Finding the share of Cd replaced by Mg that gives CdS (rock salt) the wanted density

We're searching for the share of Cd replaced by Mg that gives CdS (rock salt) a density of 3.989 g/cm³, plus or minus 0.200 g/cm³, by running r2SCAN in VASP at several settings. The set of possible runs is limited to 0, 25, 50, 75 and 100 %.

So first we try 50 %. That gives 4.356 g/cm³. That's over the target, and a single run doesn't show the direction. So we try 0 %, and that gives 5.896 g/cm³.

That moved us the wrong way, so we try 75 %, on the other side, and get 3.539 g/cm³. Here we run out of settings. The target, 3.989 g/cm³, falls between the results for 50 % and 75 %, which sit next to each other in the list, yet both miss the tolerance. The nearest is 50 % with 4.356 g/cm³, and a linear estimate between them puts the target at roughly 61 %.